At which biaxial strain in the (111) plane does the strain normal to the plane of Si (diamond) come to 1.0 %, within 0.1 %? This is answered with calculations in ABINIT 10.8.3, using PBEsol. The available settings are limited to -2, -1, +1 and +2 %.

The first run is at +2 %. It gives -0.9 %. The current value is too low. From physics, a crystal that is stretched in a plane usually gets thinner across it. The search therefore moves to +1 %. This run gives -0.4 %.

By a linear estimate, the target lies at about -1.8 %. We take the nearest available setting, -2 %. The result is 1.0 %. This value is close enough to 1.0 %. The search ends after three runs.